The aim is a uniaxial stress of -0.860 GPa (tolerance 0.100 GPa) for Bi6Te5Se (P3m1), to be reached by varying the strain along [1-100] under uniaxial stress. Calculations use LDA in CP2K. No setting other than -2, -1, +1 and +2 % can be sampled.

Starting from +2 %, the calculation gives 1.102 GPa.
+1 % is chosen next because the value is too high and more stretching needs more tensile stress. This run gives 0.553 GPa.
Drawing a straight line through the last two results points to about -1.6 %. The run at -2 %, closest to this, gives -1.106 GPa.
Between -2 % and +1 % the result crosses the target, so the run at -1 % follows, giving -0.552 GPa.
Neither -2 % nor -1 %, which are neighbours in the set of available settings, reaches the target of -0.860 GPa within the tolerance, although their results lie on opposite sides of it. -2 % gives the closest value, -1.106 GPa. A linear estimate places the target at roughly -1.6 %.